The task is to identify which of 12 point defects in crystals that contain indium has a substitution energy within 0.100 eV of 2.523 eV, calculating the substitution energy with LDA in CP2K for one candidate at a time. For each candidate, the distance to the site's neighbours is known from earlier calculations:

| candidate | crystal structure | defect | mean distance to neighbours (Å) |
|---|---|---|---|
| In3SbAsP | Pm | Si-doped, cell of 24 atoms | 2.53 |
| In3AgP2Se2 | P-4m2 | Si-doped, cell of 32 atoms | 2.52 |
| InAs | rock salt | Ge-doped, cell of 32 atoms | 2.85 |
| Ga2InBi2Sb | P3m1 | Ge-doped, cell of 24 atoms | 2.77 |
| Al3InO6 | R3 | Sn-doped, cell of 40 atoms | 2.04 |
| GaIn3Te2Se2 | P3m1 | Al-doped, cell of 32 atoms | 2.51 |
| In2PTe | R-3m | Cl-doped, cell of 28 atoms | 2.99 |
| GaInSb2 | P3m1 | Cd-doped, cell of 36 atoms | 2.73 |
| GaIn3Se2S2 | P3m1 | Te-doped, cell of 32 atoms | 2.75 |
| InTe | rock salt | Pb-doped, cell of 32 atoms | 3.11 |
| ZnInAsSe | R3m | Ga-doped, cell of 28 atoms | 2.57 |
| In3AsPN | P3m1 | C-doped, cell of 24 atoms | 2.16 |

Among point defects in crystals that contain indium, a larger distance to the site's neighbours has mostly gone with a lower substitution energy in earlier results, and the search uses this as a guide.

1. The first candidate is Si-doped In3AgP2Se2, with a substitution energy of 1.317 eV.
2. Too low. Next is C-doped In3AsPN, whose distance to the site's neighbours is smaller at 2.16 Å. Result: 2.573 eV.

This crystal fits the requirement within the tolerance, which completes the search after two runs.